I wanted to find the biaxial strain in the (001) plane at which the effective electron mass of Ba2HfTiO6 (Pmm2) reaches 1.50 mₑ, within 0.02 mₑ, using PBE calculations in SIESTA. The geometries come from a prior relaxation with PBEsol. In this setup, runs are possible only at -1.2, 0, +1.2 and +2.4 %.

Starting point: -1.2 %, result 1.83 mₑ.

Because the first result was too high at the extreme setting, only one side of the range is left to search. I took +1.2 % next and obtained 1.50 mₑ. The result lies within the tolerance of the target, so no further runs are needed.